For MgZn5O6 (R3), the biaxial strain in the (0001) plane giving a density of 4.91 g/cm³ within 0.01 g/cm³ is located with PBE calculations in VASP 6.6.1. Runs are restricted to -2, -1, 0, +1 and +2 %, and no other settings can be used.

Starting at -2 %, the result is 5.12 g/cm³. It is known that stretching a crystal usually lowers its density. With the current value too high, -1 % was therefore chosen next, and 5.06 g/cm³ was obtained. The direction was right, but the change was too small. At 0 %, further on, 5.00 g/cm³ is obtained. Since the target has not yet been reached in this direction, +1 % is taken next, with the result 4.95 g/cm³. The linear estimate based on the last two runs is +1.8 %. Taking the nearest available setting, +2 %, yields 4.91 g/cm³. The target of 4.91 g/cm³ is thus met within the tolerance, and the search is concluded after five runs.